Controlling the ionisation energy of YSc4N5 (I4/m) through the thickness of a film with (100) faces

Calculations with HSE06 in VASP were used to establish the thickness of a film with (100) faces at which YSc4N5 (I4/m) attained an ionisation energy of 4.06 eV, with a tolerance of 0.01 eV. Structural relaxation had been carried out beforehand with r2SCAN, and those structures were used without change. The grid of settings comprised 3.6, 7.2, 10.8 and 14.4 Å only.

The first run, at 10.8 Å, gave 4.00 eV. The value was too low. To establish which way to proceed, a second run was carried out at 14.4 Å, with the result 3.96 eV.

The last step had moved in the wrong direction, so the next run was made on the other side, at 7.2 Å. It gave 4.01 eV. Since the previous step was in the correct direction but too small, a run at 3.6 Å, further along, was carried out. It yielded 4.06 eV. With this result inside the tolerance, the search ended.